The biaxial strain in the (001) plane required for Sr2Sb2S3O2 (C2/m) to have a volume per atom of 22.24 Å³, within a tolerance of 0.07 Å³, is found through a series of MACE-MPA-0 calculations in MACE 0.3.16. Runs can be carried out at -2.4, -1.2, 0, +1.2 and +2.4 %, and at no other setting.

The opening run is made at +1.2 % and gives 22.93 Å³. It is known that stretching a crystal usually gives it more volume. As the result so far is too high, the search moves to -1.2 %, where the value is 22.20 Å³. This value lies within the tolerance of the target, so the search stops here.